## Choosing among crystals of space group P4/mmm by their elastic constants C11

The task is to find, among 10 crystals of space group P4/mmm, one whose elastic constant C11 is 304 GPa to within 10 GPa. Each candidate is calculated separately with PBE in the unnamed plane-wave code. Earlier calculations give the mean nearest-neighbour distance of each candidate, as listed in the table below.

<table>
<tr><th>candidate</th><th>mean nearest-neighbour distance (Å)</th></tr>
<tr><td>YCd4AsO4</td><td>2.3414</td></tr>
<tr><td>Pd2SiGe</td><td>2.6996</td></tr>
<tr><td>TiAu2MoO6</td><td>2.0679</td></tr>
<tr><td>TiTaC2</td><td>2.1968</td></tr>
<tr><td>WSO6</td><td>1.7831</td></tr>
<tr><td>Al2CoPt</td><td>2.5465</td></tr>
<tr><td>TaNbN2</td><td>2.2083</td></tr>
<tr><td>Hf2SiC</td><td>2.5079</td></tr>
<tr><td>BaHfAl2O6</td><td>2.0110</td></tr>
<tr><td>ZnFe2Co</td><td>2.5591</td></tr>
</table>

Earlier results for crystals of space group P4/mmm show that those with a larger mean nearest-neighbour distance mostly have a lower elastic constant C11. This guides the choice.

We begin with Al2CoPt. Its elastic constant C11 comes out as 214 GPa. To bring the value up, we pick a crystal whose mean nearest-neighbour distance is smaller: YCd4AsO4, at 2.3414 Å. The result is 135 GPa. With YCd4AsO4, the value moved away from the target instead of towards it. This shows that the mean nearest-neighbour distance does not settle the matter alone, and the search continues. Since the value is too low, we choose BaHfAl2O6, whose mean nearest-neighbour distance is smaller, at 2.0110 Å. Its result is 306 GPa. With 306 GPa, BaHfAl2O6 meets the target. In all, three runs were needed.